The task is to find which of 10 crystals of four elements has a minimum direct gap of 0.755 eV, within 0.100 eV. The minimum direct gap is calculated for one candidate at a time with PBE in GPAW. The geometries used here come from an earlier relaxation with LDA.

We already have the mean atomic mass for all candidates, as listed here.

<table>
<tr><th>candidate</th><th>mean atomic mass (u)</th></tr>
<tr><td>Zn2Cd2SeS3 (Pmm2)</td><td>66.3</td></tr>
<tr><td>Mg2Cd2SeS3 (Pmm2)</td><td>56.1</td></tr>
<tr><td>Mg2HfGeO6 (R3)</td><td>39.6</td></tr>
<tr><td>Al2GaInO6 (R3)</td><td>33.5</td></tr>
<tr><td>Mg2TiGeO6 (R3)</td><td>26.5</td></tr>
<tr><td>ZrHf2Pb3O9 (P4/mmm)</td><td>80.9</td></tr>
<tr><td>Ca2ZrPbO6 (P4/mmm)</td><td>47.5</td></tr>
<tr><td>Sr2ZrPbO6 (P4/mmm)</td><td>57.0</td></tr>
<tr><td>Bi5SbTe5Se4 (Cm)</td><td>141.4</td></tr>
<tr><td>ZrTiPb2O6 (P4mm)</td><td>64.9</td></tr>
</table>

Among crystals of four elements, a higher mean atomic mass has mostly gone with a smaller minimum direct gap in earlier results, and the search uses this to choose the next candidate. The first candidate is Ca2ZrPbO6, and its minimum direct gap comes out as 2.724 eV. Since the value is too high, we pick ZrHf2Pb3O9, whose mean atomic mass is higher at 80.9 u. The calculation gives 2.442 eV. The target lies below this result, so the search continues with Bi5SbTe5Se4, which has a higher mean atomic mass of 141.4 u. It yields 0.166 eV. After three runs, the workflow stops without finding a suitable crystal. The earlier results and the search rule point to a mean atomic mass between 80.9 u and 141.4 u. No candidate left to try lies in that interval, and the nearest value we obtained was 0.166 eV, for Bi5SbTe5Se4.